Our question concerns Au2Pb (cubic Laves): what biaxial strain in the (001) plane brings its in-plane stress to −2.9 GPa, give or take 0.2 GPa? To find out, we run PBEsol calculations in SIESTA. You are limited to the settings -2, -1, +1 and +2 %, and no runs can be made at values in between.

As a starting point we take +1 %, and the result is 1.6 GPa. Since the value is too high and more stretching needs more tensile stress, there is no need to test settings on the other side. The next run, at −1 %, produces −1.6 GPa. Fitting a straight line through the last two runs, we expect the target at about −1.8 %, so the next run is at −2 %, the nearest possible setting. It gives −2.8 GPa. This lies within the tolerance of the target, so the search ends here.

The following table gathers the runs just described, keeping the order in which they were done.

```
strain (%)  in-plane stress (GPa)
1                             1.6
−1                           −1.6
−2                           −2.8
```